## Among crystals of three elements, a crystal with the wanted mean nearest-neighbour distance

Which of 10 crystals of three elements has a mean nearest-neighbour distance of 2.3703 Å, within 0.0400 Å? The mean nearest-neighbour distance is calculated with PBE+D3 in VASP 6.6.1, one candidate at a time. The table below gives the known mean atomic mass of each candidate.

| candidate | structure | mean atomic mass (u) |
|---|---|---|
| AgGaS2 | I-42d | 60 |
| CsRb3H4 | Pm-3m | 49 |
| In6PN5 | P3m1 | 66 |
| GaIn3Te4 | P3m1 | 116 |
| AlBP2 | P3m1 | 25 |
| SrAg2Si2 | I4/mmm | 72 |
| Ga6PN5 | P3m1 | 43 |
| GaInSb2 | P-4m2 | 107 |
| MgSiN2 | R3m | 20 |
| CsRbH2 | P4/mmm | 55 |

The search is guided by earlier results for crystals of three elements, in which those with a higher mean atomic mass mostly also have a larger mean nearest-neighbour distance.

The first candidate is Ga6PN5, and its mean nearest-neighbour distance comes out as 1.9907 Å. The result lies below the target. The next candidate therefore has a higher mean atomic mass: SrAg2Si2, at 72 u, which gives 2.6375 Å. According to a straight line through the last two results, a mean atomic mass of about 60 u should meet the target. The closest of the remaining crystals is AgGaS2, with 60 u, which gives 2.3501 Å. The search ends here, as this crystal is the one that was looked for.